### Finding a target minimum direct gap among crystals of three elements

We looked for a crystal among 16 crystals of three elements whose minimum direct gap is 0.8 eV, within 0.1 eV, calculating one candidate at a time using BLYP+D3(BJ) in SIESTA.

The table lists the volume per atom of the candidates, as obtained in earlier calculations.

| candidate | structure | volume per atom (Å³) |
|---|---|---|
| MgHg4Te5 | I-4m2 | 33.807 |
| Ga2SeS | P6_3mc | 22.997 |
| Ag3PS4 | I-42m | 21.718 |
| KNaH2 | P4/mmm | 16.983 |
| AlGa5N6 | Cm | 11.513 |
| Zn5TeSe4 | I-4m2 | 24.187 |
| Ga4Se3S | R3m | 23.820 |
| Sr2PI | R-3m | 33.449 |
| Ca2PI | R-3m | 28.125 |
| SrSnO3 | cubic perovskite | 14.038 |
| In2SeS | R3m | 28.129 |
| MgHg4S5 | I-4m2 | 24.907 |
| SrCaH4 | Pmc2_1 | 12.655 |
| Mg2PI | R-3m | 22.864 |
| Ba2PI | R-3m | 39.758 |
| NaNO2 | Imm2 | 12.866 |

Earlier results for crystals of three elements show that those with a larger volume per atom mostly have a smaller minimum direct gap. This guides the choice of the next candidate.

The first candidate is Ga4Se3S, whose minimum direct gap comes out at 0.5 eV.

Too low, so we looked for a smaller volume per atom. The choice is Ag3PS4, whose volume per atom is 21.718 Å³, and the result is 1.4 eV.

A linear estimate from the last two results points to a volume per atom near 23.119 Å³. The closest remaining candidate is Ga2SeS, at 22.997 Å³, which yields 0.8 eV.

So this is the crystal we were after, and no further candidates need checking.